## Adjusting strain along [010] under uniaxial stress in Au2P3 (C2/m) until the transverse strain matches the target

Target for Au2P3 (C2/m): a transverse strain of 0.3 %, within 0.1 %. I change the strain along [010] under uniaxial stress and calculate each setting with PBEsol in GPAW 26.7.0. The settings open to me are -1.6, -0.8, +0.8 and +1.6 %, and nothing else.

The first run, at -1.6 %, gives 0.7 %. Result is too high. From physics, a crystal that is stretched in one direction usually shrinks across it. Next I ran -0.8 %, and it gave 0.3 %. Close enough to 0.3 %. Search done.